Among 10 crystals that contain tin, we looked for one with an effective hole mass of 0.74 mₑ, within 0.02 mₑ. The effective hole mass was calculated with r2SCAN+D3(BJ) in VASP 6.6.1, candidate by candidate. We did not relax the structures here. That had been done earlier with PBE+D3(BJ).

Each candidate had a band gap from previous calculations. These values are listed below.

| candidate | structure | band gap (eV) |
|---|---|---|
| Mg2SnBr6 | C2/m | 2.9 |
| ZnSn3O4 | P4mm | 1.2 |
| SiSnSe2S2 | Pm | 0.4 |
| ZnSn3O4 | Pmm2 | 0.7 |
| SnPbSbP | R3m | 0.6 |
| SnSeS | P1 | 1.0 |
| CdSn3O4 | P4mm | 0.4 |
| GeSnSe3S | Cm | 0.4 |
| CuSn3O4 | Fmm2 | 0.8 |
| SnPb3I8 | P2/m | 2.3 |

Among crystals that contain tin, a larger band gap had mostly gone with a larger effective hole mass in earlier results. We used this to choose.

The search began with ZnSn3O4 (Pmm2), which gave 0.63 mₑ.

Too low. The next candidate needed a larger band gap. SnSeS had 1.0 eV and gave 0.66 mₑ.

That was too low. So a crystal with a larger band gap came next: SnPb3I8, with 2.3 eV. It gave 1.14 mₑ.

A linear estimate placed the target at a band gap of about 1.2 eV. Among the remaining crystals, ZnSn3O4 (P4mm) was closest at 1.2 eV. It came out at 0.86 mₑ.

The search ended without a match. The results so far and the search rule put the wanted band gap between 1.0 eV and 1.2 eV. No untried candidate lay in that range. The closest result was that of SnSeS, at 0.66 mₑ.